For CdS (zinc blende), the thickness of a film with (110) faces was sought at which the calculated minimum direct gap equals 1.47 eV within 0.04 eV. All runs used PBE in VASP. At 4.1, 8.3, 12.4 and 16.5 Å, and at no other setting, runs could be performed.

The search begins at 8.3 Å, where the result is 1.67 eV. Because the value is too high and one point alone gives no direction, the next run is placed at 16.5 Å. It yields 1.37 eV.

The target lies between the results at 8.3 Å and 16.5 Å, so the next run is at 12.4 Å, between the two, and gives 1.48 eV. The result meets the target of 1.47 eV within the tolerance, which ends the search.